Sought: the strain along [0001] under uniaxial stress at which the mean nearest-neighbour distance of CuAg (R-3m) reaches 2.7155 Å, within 0.0020 Å. This is answered by calculations with vdW-DF-cx in VASP. Calculations are possible at -1.5, -0.75, 0, +0.75 and +1.5 % and at no other setting.

A first run at -1.5 % gives 2.6722 Å. The value so far is too low. Since stretching a crystal usually moves its atoms apart, -0.75 % was run next. It gave 2.6830 Å. The last two runs, joined by a straight line, point to about +1.51 %. At +1.5 %, the nearest available, 2.7167 Å is obtained. This is close enough to the target. The search was completed in three runs.